This report follows a search among 10 films that contain vanadium. The target is an ionisation energy of 7.19 eV within 0.08 eV, and we calculate each candidate with PBEsol in VASP 6.6.1. Earlier calculations provide the mean nearest-neighbour distance of each candidate, listed below.

```
candidate      crystal structure                    film  mean nearest-neighbour distance (Å)
VSnO4(100)                  Cmmm                  13.0 Å                                 1.90
MgV2O6(010)                 C2/m                   5.2 Å                                 1.72
YVO4(110)               I4_1/amd                  10.1 Å                                 1.80
Sr2ScVO6(100)               I4/m                   8.3 Å                                 1.97
V2O5(010)                   Pmmn                   5.8 Å                                 1.70
TaVO4(100)                 I-4m2                   3.9 Å                                 1.89
CaV2O6(110)                 C2/m                  10.3 Å                                 1.76
Ta2VN5(001)                    –  10 Å, V at the surface                                 1.91
BiVO4(001)                I4_1/a                   8.7 Å                                 1.83
HfVO4(100)                  Cmmm                   6.5 Å                                 1.87
```

Earlier results for films that contain vanadium show that those with a larger mean nearest-neighbour distance mostly have a lower ionisation energy, and this guides the choice.

The first candidate is HfVO4(100), and its ionisation energy comes out at 6.09 eV. Too low. We therefore turn to CaV2O6(110), whose mean nearest-neighbour distance is smaller at 1.76 Å, and obtain 7.39 eV. By linear estimate from the last two results, the target lies near a mean nearest-neighbour distance of 1.78 Å. The closest remaining candidate, YVO4(110) at 1.80 Å, gives 7.57 eV. The result for YVO4(110) moves away from the target, against the rule of thumb, so mean nearest-neighbour distance does not decide everything. We continue the search. To bring the value down, we take BiVO4(001), a crystal with a larger mean nearest-neighbour distance of 1.83 Å. The result is 7.17 eV. This crystal meets the criterion, and the search closes.